Suppose we need the lattice parameter c of ScAlN2 (P3m1) to be 5.0654 Å, to within 0.0100 Å. At which pressure does that happen? Calculations with PBE in SIESTA 5.4.2 can tell us. In this tutorial, the only settings we can run are 0, 3, 6 and 9 GPa.

Starting at 9 GPa, the result is 5.0314 Å. So far the value is too low. Since pressure usually shortens the lattice parameters, the next setting should lie on the side this points to, so we try 3 GPa. It gives 5.1506 Å.

Next, we draw a straight line through the last two points. It meets the target near 7.3 GPa, so we run at 6 GPa, the closest setting, and get 5.0978 Å. No setting gives a result within the tolerance. The two neighbours 6 GPa and 9 GPa have results on either side of the target of 5.0654 Å, and 6 GPa is the closer of them with 5.0978 Å. A straight line between the two results would meet the target at about 7.5 GPa.